## Finding the share of Zn replaced by Mg that gives Zn5CdO6 (Cm) its target density

This memo tracks a search: for Zn5CdO6 (Cm), what share of Zn replaced by Mg brings the density to 5.4 g/cm³ within 0.1 g/cm³? Each run uses r2SCAN in VASP. The choice is restricted to the settings we can actually run, which are 0, 20, 60, 80 and 100 %.

We start at 100 % and get 3.7 g/cm³.

Too low at the very first setting, which was already at the edge of the range. So the search can only continue on one side, and 80 % is the next stop. It returns 4.1 g/cm³.

The straight line through the two most recent runs hits the target around 15 %. At 20 %, the nearest available setting, we get 5.4 g/cm³.

That result is within the tolerance, which wraps up the search after three runs.